The search here runs through 15 crystals of three elements, looking for an elastic constant C33 of 48 GPa within 10 GPa. Each candidate is calculated in turn with MACE-MPA-0+D3(BJ), using MACE. Earlier calculations already give the volume per atom of each candidate, as the table shows.

```
candidate,structure,volume per atom (Å³)
La5YO9,P3m1,15.7
RbInH4,I-4m2,18.1
YAlO3,R-3,11.3
BeSnAs2,R3m,22.1
Zn3CdO4,R-3m,10.7
Bi2TeSe,P3m1,31.7
Al7Sb3As4,R3m,25.1
Ge2CO2,I-4m2,12.4
Al5As3P2,R3m,21.7
Hg4Te3Se,R3m,34.0
ZnSnO2,P4mm,16.5
Zr3HfO8,R-3m,11.1
GaTlS2,P3m1,24.7
YInN2,P-4m2,17.1
Sr2SiO4,I4/mmm,12.1
```

Previous results offer a hint for crystals of three elements: where the volume per atom is larger, the elastic constant C33 is mostly lower.

First up is YInN2, with a result of 122 GPa. Since the value is above the target, BeSnAs2 follows, its volume per atom of 22.1 Å³ being larger. It returns 136 GPa. Here BeSnAs2 goes the wrong way, which shows that volume per atom is not the whole story. The search continues. Since the value is above the target, Bi2TeSe follows, its volume per atom of 31.7 Å³ being larger. It returns 53 GPa. This is the crystal the search was looking for, found after three runs.